The task is to find the strain along [010] under uniaxial stress at which Cs3RbCl4 (Cmmm) has a mean nearest-neighbour distance of 3.585 Å, within 0.001 Å. The runs use PET-OMat-S in UPET. Runs can be made only at -1, 0, +1 and +2 %. Settings in between cannot be run.

First run: 0 %, giving 3.567 Å. Because stretching a crystal usually moves its atoms apart and the current value is too low, the next setting to try is +2 %. This yields 3.585 Å. The tolerance is met. The search stops here.